Goal for AlCuAg (P3m1): find the pressure at which its lattice parameter c reaches 6.311 Å, within 0.006 Å. We calculate this with PBEsol in the unnamed plane-wave code. The available settings are limited to 0, 3, 6 and 9 GPa, and the answer must be sought among these.

The first run, at 0 GPa, gives 6.395 Å. 3 GPa is the next setting to try, since the current value is too high and pressure usually shortens the lattice parameters. It comes out at 6.351 Å. The linear estimate says about 5.7 GPa. We ran the nearest available setting, 6 GPa, and got 6.310 Å. Close enough to 6.311 Å, so we're done.